At which biaxial strain in the (001) plane does the Fermi velocity of GdZn (CsCl type) reach 3.356 ×10⁵ m/s, within 0.003 ×10⁵ m/s? I ran PBEsol calculations in VASP to find out. Calculations were possible at -1.2, 0, +1.2 and +2.4 %, and at no other settings.

At +2.4 % the result is 3.349 ×10⁵ m/s. First run: an extreme setting, and the value is too low. There is nothing further out in that direction, so the search moves the other way. 0 % gives 3.407 ×10⁵ m/s.

The target lies between the results at 0 % and +2.4 %, so next is +1.2 %, between them. It gives 3.357 ×10⁵ m/s. That meets the target of 3.356 ×10⁵ m/s within the tolerance. The search is finished.